Which of these 16 crystals of three elements has a band gap of 1.41 eV, within 0.30 eV? We find out by calculating one candidate after another with revPBE+D3(BJ) in SIESTA. Earlier calculations give the formation energy for each candidate, as follows.

\begin{tabular}{lrr}
\hline
candidate & structure & formation energy (eV/atom) \\
\hline
Mg4As2Se & P-6m2 & -0.49 \\
Ga3InSe4 & P3m1 & -0.55 \\
In4SbP3 & P-43m & -0.05 \\
Ga3SbP2 & P3m1 & -0.20 \\
RbCuO & I4/mmm & -0.87 \\
In4Sb3P & P-43m & 0.00 \\
ZnSiN2 & Pna2\_1 & -0.99 \\
In3SbP2 & P3m1 & -0.03 \\
ZnGeN2 & Pna2\_1 & -0.34 \\
Na3Li2F5 & R-3m & -2.97 \\
K2Na3F5 & R-3m & -2.92 \\
Na3Ag2F5 & R-3m & -2.14 \\
ZnSiN2 & R3m & -0.66 \\
AlInO3 & R3c & -2.27 \\
Mg4As2Te & P-6m2 & -0.31 \\
Ga3AsP2 & P3m1 & -0.34 \\
\hline
\end{tabular}

The choice is guided by earlier results for crystals of three elements, in which a higher formation energy mostly meant a smaller band gap.

First candidate: ZnSiN2 (R3m). Its band gap comes out at 0.84 eV. The value falls short. A lower formation energy should help, so ZnSiN2 (Pna2_1), at -0.99 eV/atom. It gives 3.72 eV. A straight line through the last two results puts the target at a formation energy of about -0.73 eV/atom. Of the candidates left, RbCuO comes nearest, at -0.87 eV/atom, and gives 1.27 eV. That matches the target of 1.41 eV, so this crystal is the one, found after three runs.